Goal: among 11 crystals that contain chromium, one with a maximum atomic spin moment of 2.96 μB, within 0.10 μB. The maximum atomic spin moment is calculated per candidate with PBE in VASP. Earlier calculations give the volume per atom for every candidate. These values are collected in the following table.

| candidate | volume per atom (Å³) |
|---|---|
| TiCrIr2B2 (P-62m) | 11.30 |
| Ti3Mn7Cr2 (P-3m1) | 12.63 |
| LaCrP3 (P6_3/mmc) | 17.68 |
| Cr2W2P3N (P3m1) | 12.66 |
| Cr5Te8 (P-3m1) | 25.45 |
| YCrB3C (Pbam) | 9.33 |
| Mg8Cr2Ir15 (C2/m) | 16.48 |
| Nb5CrRu10C4 (P4/m) | 13.15 |
| Ti2Cr2WB5 (R-3m) | 10.34 |
| La6Cr6P17 (Fmm2) | 19.80 |
| Cr3Ru5B2 (P4/mbm) | 12.14 |

Earlier results for crystals that contain chromium show that those with a larger volume per atom mostly have a larger maximum atomic spin moment. This guides the choice of the next candidate. We start with Cr2W2P3N and obtain a maximum atomic spin moment of 1.86 μB. The result falls short of the target. We pick a crystal with a larger volume per atom, LaCrP3 at 17.68 Å³, and obtain 1.44 μB. LaCrP3 does not follow the rule of thumb: its result lies further from the target. Other factors besides the volume per atom matter, so we continue. Since the value is below the target, the next choice is Cr5Te8, whose volume per atom is larger at 25.45 Å³. The result is 3.10 μB. This is too high, so the next candidate has a smaller volume per atom: La6Cr6P17, with 19.80 Å³. It gives 2.93 μB. This is the crystal the search was looking for.